This search aimed to find, among 15 crystals that contain lead, one whose volume per atom came within 0.90 Å³ of 28.25 Å³. Each candidate was calculated in turn with MACE-MPA-0 using MACE 0.3.16.

The table below gives the mean atomic mass of every candidate, which was known beforehand.

```
candidate	mean atomic mass (u)
SrSi2Pb2 (P-3m1)	111.64
KPbAs (P6_3/mmc)	107.07
Sr3PbO (Pm-3m)	97.21
BaPbSO6 (F-43m)	52.51
CaZr2PbO6 (I-42m)	52.57
Pb6Te2Se3S (P3m1)	147.28
SiGe2Pb (P3m1)	95.14
ZrTi2Pb3O9 (Cmm2)	63.50
BaTi2PbO6 (Amm2)	53.63
Sr2HfPbO6 (Fm-3m)	65.69
Ge2Sn5Pb3 (R3m)	136.04
HfTiPb2O6 (P4/mmm)	73.68
Li4CdRh2Pb (R3m)	69.15
LiSiPb (P6_3/mmc)	80.74
Si4Ge4PbC (Imm2)	62.21
```

Earlier results for crystals that contain lead showed that those with a higher mean atomic mass mostly had a larger volume per atom, and this guided the choice of candidates.

1. The calculation for SiGe2Pb, the first candidate, gave 26.90 Å³.
2. Since the result was too low, the next candidate was chosen with a higher mean atomic mass. This was Sr3PbO (97.21 u), which gave 27.96 Å³.

This crystal therefore matched the target of 28.25 Å³, and the search was complete after two runs.